The task is to find, among 13 crystals of space group C2/m that contain nitrogen, one whose mean nearest-neighbour distance is 2.115 Å to within 0.007 Å. Each candidate is calculated in turn with MACE-MPA-0 in MACE.

We do know one thing in advance: the mean atomic mass of each candidate, listed below.

```
candidate    mean atomic mass (u)
Sr4CoCuN4                    52.9
YSc2AlN4                     32.7
Y2C3N6                       27.1
WMo5N6                       62.3
ScIn2BN4                     42.7
YSc3In2P2N4                  47.6
HfTi2Nb3N6                   53.1
AlGaInN3                     42.3
Hf5NbN6                      89.1
Zr4Nb2N3                     65.9
Zr4Cr3N7                     44.2
YSc3Al2N6                    30.1
TaNb5N6                      60.8
```

Among crystals of space group C2/m that contain nitrogen, a higher mean atomic mass has mostly gone with a larger mean nearest-neighbour distance in earlier results. This tells us where to look first. Our first calculation is for YSc3In2P2N4, with a result of 2.296 Å. Too high. We therefore choose YSc3Al2N6, with a lower mean atomic mass of 30.1 u, and obtain 2.116 Å. This crystal meets the target of 2.115 Å within the tolerance, so it is the one we were looking for. The search took two runs.